Finding a given surface energy among films that contain cobalt

Which of 11 films that contain cobalt has a surface energy of 2.88 J/m², within 0.08 J/m²? I calculated the surface energy for one candidate at a time, using PBE in CP2K.

For each candidate, the mean nearest-neighbour distance is known from previous calculations:

```
candidate,crystal structure,film,mean nearest-neighbour distance (Å)
CoWP(010),Pnma,5.6 Å,2.2797
CoNiSi2(100),P2_1,8.8 Å,2.2751
HfCo2Si2(100),I4/mmm,5.5 Å,2.3336
CoNiSi(001),Pnma,10.5 Å,2.2967
VCoSi(010),Pnma,5.3 Å,2.2965
Co2SbAsS2(001),P2_1,17.2 Å,2.3096
AlCo2Si2(0001),P-3m1,18.5 Å,2.3089
CoPtSi4(101),P4/mmm,9.6 Å,2.3451
Co2C(001),Pnnm,4.2 Å,1.8388
CoPdSi2(100),P2_1,13.8 Å,2.3879
CoSi(001),P2_13,11.1 Å,2.3104
```

The choice of candidates rests on earlier results for films that contain cobalt: those with a larger mean nearest-neighbour distance mostly have a lower surface energy. AlCo2Si2(0001) comes first. The calculation gives 1.62 J/m². That is too low, so the next candidate has a smaller mean nearest-neighbour distance: CoNiSi2(100), at 2.2751 Å. It gives 1.95 J/m². The value is too low, so a smaller mean nearest-neighbour distance is needed. Co2C(001), at 1.8388 Å, gives 2.83 J/m². This is the crystal in question. The search is finished after three runs.